Goal: an in-plane stress of 6.7 GPa for Fe5Co2 (Fmmm), within 0.8 GPa, set by biaxial strain in the (001) plane. All runs are PET-OMat-S calculations in UPET. Only the following settings are available for runs: -2.4, -1.2, +1.2 and +2.4 %.

At -2.4 %, the result is -8.3 GPa. The value is too low. Since more stretching needs more tensile stress, the next run uses +1.2 %, which gives 3.5 GPa. A straight-line estimate gives about +2.2 %. The nearest setting, +2.4 %, yields 6.7 GPa. That meets the target within the tolerance. The search stops here after three runs.